The aim is to find which of 9 crystals that contain aluminium has a formation energy of -1.06 eV/atom, within 0.03 eV/atom, calculating one candidate at a time with PBE in GPAW.

From earlier calculations, mean nearest-neighbour distance is already known for each candidate:

| candidate | mean nearest-neighbour distance (Å) |
|---|---|
| AlGa6InSb8 (F-43m) | 2.701 |
| Al3Co2Ir (P4/mmm) | 2.510 |
| Sc2AlInN4 (C2/m) | 2.175 |
| Li9Al4 (P-1) | 2.698 |
| AlGaS3 (C2/m) | 2.330 |
| ZnAl4Pd (I422) | 2.622 |
| ZnAlPt (half-Heusler) | 2.578 |
| Al8CoCuPt2 (Cmmm) | 2.518 |
| NbAl (P4/mmm) | 2.825 |

Among crystals that contain aluminium, a larger mean nearest-neighbour distance has mostly gone with a higher formation energy in earlier results, and the choice here follows this.

Starting with ZnAl4Pd, the calculation gives -0.28 eV/atom.

Since the result is too high, Sc2AlInN4 is chosen next for its smaller mean nearest-neighbour distance of 2.175 Å, and it gives -1.06 eV/atom.

Here the result is within the tolerance around the target -1.06 eV/atom, so this is the crystal sought.